The elastic constant C11 of 9 crystals of space group R3m that contain nitrogen is calculated one candidate at a time, with PET-OMat-S in UPET 0.3.1, until one reaches 47.0 GPa within 10.0 GPa.

Values of the formation energy, taken from earlier calculations, are listed for all candidates.

| candidate | formation energy (eV/atom) |
|---|---|
| Al4InP4N | -0.467 |
| AlGaSbN | -0.069 |
| AlB4PN4 | -0.699 |
| InB4PN4 | -0.232 |
| YGaIn3N5 | -0.316 |
| GaB4PN4 | -0.488 |
| ZrHf6C4N3 | -1.380 |
| GeSnN2 | 0.106 |
| In4Sb2PN | 0.128 |

The choice is guided by earlier results for crystals of space group R3m that contain nitrogen: a higher formation energy usually comes with a lower elastic constant C11.

The first candidate is GeSnN2, with an elastic constant C11 of 204.0 GPa. Too high. Next is a crystal with a higher formation energy: In4Sb2PN, at 0.128 eV/atom. It gives 51.3 GPa. This is within the tolerance, and the search stops at this crystal after two runs.